Which of the crystals that contain sulfur has the wanted elastic constant C12

The question is which of 9 crystals that contain sulfur has an elastic constant C12 of 36.1 GPa, within 2.0 GPa. I calculated the elastic constant C12 with Stillinger-Weber in LAMMPS, one candidate at a time.

From earlier calculations we already know the volume per atom of every candidate:

```
candidate,structure,volume per atom (Å³)
Zn3CdTeS3,P3m1,23.30
Hg3Te2S,I-4m2,30.58
Cd6TeSe3S2,P3m1,27.64
Cd3Hg4Se3S4,R3m,26.22
Hg6TeSe3S2,P3m1,27.87
Zn6TeSe3S2,P3m1,22.99
Zn4Cd4SeS7,P3m1,22.60
Cd6TeSeS4,P3m1,26.66
Zn4TeSeS2,R3m,22.92
```

The earlier results for crystals that contain sulfur point to a trend: a larger volume per atom mostly goes along with a lower elastic constant C12. That's what guides the choice here. I started with Cd6TeSe3S2, which gives 33.3 GPa. Too low. Moving to a smaller volume per atom, the next candidate is Cd6TeSeS4 (26.66 Å³), which gives 35.2 GPa. It's within the tolerance, so this is the one. Total: two runs.